Which of the crystals that contain lead reaches the wanted minimum direct gap

The question here is which of 13 crystals that contain lead has a minimum direct gap of 0.5 eV, within 0.1 eV. The minimum direct gap is calculated for one candidate at a time with PW91 in FLEUR MaX-R8.1. A prior relaxation with PBE provided the crystal structures on which these calculations are based. The table below gives the mean atomic mass of each candidate, which is available before the search begins.

| candidate | structure | mean atomic mass (u) |
|---|---|---|
| Pb2SeS | Pmm2 | 131.4 |
| CaPbSe2 | P4/mmm | 101.3 |
| CsPbF3 | cubic perovskite | 79.4 |
| ZrPbSeO2 | P4/mmm | 81.9 |
| BaSn2PbO6 | P4/mmm | 67.8 |
| BaSn2PbO6 | Amm2 | 67.8 |
| ZnPbTeSe | R3m | 119.8 |
| CsPbCl3 | cubic perovskite | 89.3 |
| Ba2HfPbO6 | P4/mmm | 75.6 |
| CaZrTiPbO6 | F-43m | 48.2 |
| PbTiO3 | cubic perovskite | 60.6 |
| NaPb2IO6 | Fm-3m | 66.0 |
| Cs2PbCl6 | Fm-3m | 76.2 |

Since, among crystals that contain lead, the minimum direct gap has mostly been smaller where the mean atomic mass is higher, the workflow takes this into account when choosing the next candidate.

The first candidate is ZrPbSeO2, whose minimum direct gap comes out as 1.2 eV. Since the result lies above the target, a crystal with a higher mean atomic mass is taken next: CaPbSe2, at 101.3 u, which gives 0.8 eV. A straight line through the last two results puts the target at a mean atomic mass of about 115.8 u. Of the remaining candidates, ZnPbTeSe comes closest with 119.8 u, and it gives 0.9 eV. Contrary to the rule of thumb, ZnPbTeSe lands further from the target, so the mean atomic mass cannot be the only factor. The search goes on. With the last result too high, Pb2SeS is chosen next for its higher mean atomic mass of 131.4 u. Its calculation gives 0.5 eV. This crystal is therefore the one the search was looking for, and the search ends after four runs.